The goal is to find the biaxial strain in the (0001) plane that brings the Fermi velocity of VMoN2 (P-3m1) to 4.8 ×10⁵ m/s, with a tolerance of 0.1 ×10⁵ m/s. Each run is a PBEsol calculation in the unnamed code. You can only run the calculation at the following settings: -3, -1.5, 0, +1.5 and +3 %.

We start at 0 % and get 5.0 ×10⁵ m/s. The result is too high, but a single run cannot tell us which way to move. A second run at -1.5 % gives 5.2 ×10⁵ m/s.

From a straight line through the last two points, the target should lie near +1.5 %. The closest setting we can use is +1.5 %, and there the result is 4.8 ×10⁵ m/s. The result is within the tolerance, and the search is finished after three runs.